Screening of crystals that contain tin for a target shear modulus

The question addressed is which of 14 crystals that contain tin has a shear modulus of 46.86 GPa, within 3.00 GPa. The shear modulus is calculated one candidate at a time with MACE-MPA-0 in MACE.

The following table lists the mean nearest-neighbour distance of the candidates, taken from earlier calculations.

```
candidate              mean nearest-neighbour distance (Å)
MoSnSe4 (Imma)                                        2.61
FeCo2SnC (P4/mmm)                                     2.07
Si2GeSn (P-4m2)                                       2.48
CuAu2Pd3Sn2 (Pmm2)                                    2.84
ZrSn3S8 (R-3m)                                        2.60
AuPdSn2 (P-31m)                                       2.80
HfSi2Ge3Sn2O16 (Pmm2)                                 1.87
Si3Sn (R-3m)                                          2.45
MnSnPN (P3m1)                                         2.06
Zr2AuRhSn2 (R3m)                                      2.73
Mg2SiSnO6 (Cc)                                        1.84
Ge4SnSe5 (R-3m)                                       2.85
SrSnPb (P6_3/mmc)                                     3.15
Ge2SnTeSe2 (P3m1)                                     2.79
```

In choosing candidates, use is made of earlier results for crystals that contain tin, in which a lower shear modulus was mostly found where the mean nearest-neighbour distance was larger.

1. A first calculation was made for Si2GeSn, giving 29.95 GPa.
2. Since the result was too low, Si3Sn was chosen next for its smaller mean nearest-neighbour distance of 2.45 Å. A value of 30.63 GPa was obtained.
3. The value is too low. The search moves to a smaller mean nearest-neighbour distance. For MnSnPN, with 2.06 Å, the result is 17.70 GPa.
4. The result for MnSnPN moved away from the target, against the rule of thumb, so the mean nearest-neighbour distance is evidently not all that counts. The search was continued. To bring the result up, a candidate with a smaller mean nearest-neighbour distance is needed. The next calculation is for Mg2SiSnO6, with a mean nearest-neighbour distance of 1.84 Å, and gives 48.04 GPa.

With this result, the crystal sought is identified, and the search is stopped.